There are 8 films that contain chlorine to choose from. The aim is an electron affinity of 3.23 eV, within 0.10 eV. Candidates are calculated one after the other with LDA in SIESTA. The structures used here come from an earlier relaxation with PBEsol. The band gap of each candidate is known from earlier calculations. The values are listed below.

```
candidate          crystal structure                               film  band gap (eV)
TlBiCl4(010)                    Cmmm                             20.2 Å            1.6
K4NaCl5(010)                    Immm                              6.2 Å            5.2
AgBi2S3Cl(010)                P2_1/m                              7.9 Å            0.9
Ga2AsCl(100)                  Pmn2_1                              6.0 Å            0.7
K3Na2Cl5(100)                   Immm                              8.3 Å            4.3
Cs2Ga2Br3Cl3(110)               Fmm2                             15.0 Å            0.9
Ge3Cl(111)                         –  10 Å, H-capped, Cl at the surface            0.3
Mg3ClF5(110)                       –            10 Å, Cl at the surface            2.5
```

Earlier results for films that contain chlorine show a pattern. Those with a larger band gap mostly have a smaller electron affinity. This guides the choice of candidates.

The search starts with K4NaCl5(010), which gives 1.07 eV. This is too low. The next candidate should have a smaller band gap. We take Mg3ClF5(110), with a band gap of 2.5 eV. It gives 4.05 eV. This is too high. The next candidate should have a larger band gap. We take K3Na2Cl5(100), with a band gap of 4.3 eV. It gives 1.43 eV. The search ends here without a match. The results so far, together with the rule that guided the search, place the wanted crystal at a band gap between 2.5 eV and 4.3 eV. None of the untried candidates lies in that range. The closest result was that of Mg3ClF5(110), at 4.05 eV.